For Re3MoTe4S4 (R3m), the biaxial strain in the (0001) plane is varied until the strain normal to the plane reaches 1.83 % within 0.30 %, with each run calculated by SevenNet-l3i5 in SevenNet 0.13.0. At settings other than -3, -1.5, +1.5 and +3 %, no runs could be done.

The search begins at +3 %, and the result there is -3.35 %. Up to this point the value was too low. It is known that a crystal that is stretched in a plane usually gets thinner across it, so the search moved to -1.5 % and obtained 1.77 %. The run at -1.5 % gives 1.77 %, which meets the target of 1.83 %. In total, two runs were needed.